Crystals of space group C2/m that contain oxygen: crystal with a given band gap

Of 14 crystals of space group C2/m that contain oxygen, one with a band gap of 2.8 eV, within 0.2 eV, is sought. Each candidate is calculated in turn with revTPSS in VASP 6.6.1. Structures: relaxed with PBE before these calculations. Each candidate, with its mean atomic mass, which is already known:

| candidate | mean atomic mass (u) |
|---|---|
| Lu2Si2O7 | 47.1 |
| Ba2TaBiO6 | 76.1 |
| In2Si2O7 | 36.2 |
| InAg7O4 | 77.8 |
| YTaO4 | 55.6 |
| LuYSi2O7 | 39.3 |
| Sc2Si2O7 | 23.5 |
| Cu7AuO4 | 58.8 |
| Ba2TiRuO6 | 52.0 |
| TiO2 | 26.6 |
| Al2O3 | 20.4 |
| InCu7O4 | 52.0 |
| AlBiO3 | 56.8 |
| Ba2RuPbO6 | 67.9 |

In earlier results for crystals of space group C2/m that contain oxygen, the band gap is mostly smaller where the mean atomic mass is higher. This is used to select among the candidates.

The first candidate is InAg7O4. Its band gap: 0.0 eV.

Since the last result is too low, the next candidate has a lower mean atomic mass: Ba2TiRuO6, at 52.0 u, giving 0.0 eV.

Below the target, so the choice moves to a lower mean atomic mass. TiO2 (26.6 u) gives 2.8 eV.

The result matches the target 2.8 eV, so this is the crystal looked for. The search stops after three runs.